## KBe2BO3F2 (R32): electronic permittivity as a function of pressure

Calculations with PBEsol, performed in VASP, were used to establish at which pressure the electronic permittivity of KBe2BO3F2 (R32) came to 2.742 within a tolerance of 0.020. Runs were possible only at the following settings: 0, 5, 10, 15 and 20 GPa.

The first run, at 0 GPa, gave 2.221. Because the opening run sat at an extreme of the range and its result fell short of the target, the search continued from the one side left open. Setting 5 GPa was tried next and yielded 2.456. From a linear estimate based on the last two runs, the target was expected at about 11.1 GPa. The next run, at 10 GPa, gave 2.618.

The last two results, joined by a straight line, pointed to roughly 13.8 GPa. Since 15 GPa was the nearest available setting, the run was made there, giving 2.689. Drawing a straight line through the two most recent results gave an estimate of about 18.7 GPa. At 20 GPa, the nearest setting available, the value was 2.735. The value was within the tolerance, so the search concluded after five runs.